At which biaxial strain in the (001) plane does the volume per atom of Co2Sn3 (P-4c2) reach 18.430 Å³, within 0.030 Å³? We answer this with MACE-MPA-0 calculations in MACE. Runs are only possible at the settings -2, -1, 0, +1 and +2 %.

Starting at -2 %, the result is 17.778 Å³. Stretching a crystal usually gives it more volume. With the value so far too low, the search continues at -1 %, which yields 17.922 Å³.

A straight line through the two latest runs hits the target near +2.5 %, so the next run is at +2 %. It gives 18.412 Å³. With this result inside the tolerance, the search is complete.

Below is the full list of runs described above, in chronological order.

| strain (%) | volume per atom (Å³) |
|---|---|
| -2 | 17.778 |
| -1 | 17.922 |
| 2 | 18.412 |